The volume per atom of Al2Mo (I4_1/amd) is to be brought to 15.028 Å³, within 0.030 Å³, by adjusting the pressure. Each run is a PBE calculation in Quantum ESPRESSO 7.5. Calculations are available at the following settings only: 0, 2, 4 and 6 GPa.

A first run at 0 GPa gives 15.229 Å³. It is known that pressure lowers the volume per atom. With the current value too high, the appropriate next setting is therefore 4 GPa, giving 14.835 Å³.

Linear estimation from the last two runs suggests 2.0 GPa. Taking the nearest available setting, 2 GPa, one obtains 15.025 Å³. This falls within the tolerance of the target, so the search ends.